Target for W2C (P-3m1): volume per atom of 12.84 Å³, tolerance 0.05 Å³. The setting varied is biaxial strain in the plane normal to [001]. Calculations use r2SCAN+rVV10 in the unnamed plane-wave code. The available settings are -1.35, 0, +2.11 and +3.75 %, and no others can be run.

Starting at 0 %: 12.41 Å³. Current result: too low. Because stretching a crystal usually gives it more volume, +3.75 % is the setting to try next. The run gives 12.95 Å³. Next setting +2.11 %, between 0 % and +3.75 %. Result: 12.70 Å³. Between +2.11 % and +3.75 % there is no further setting, and neither hits 12.84 Å³ within tolerance. Best result: +3.75 %, at 12.95 Å³. Interpolating linearly between the two gives about +3.0 % for the target.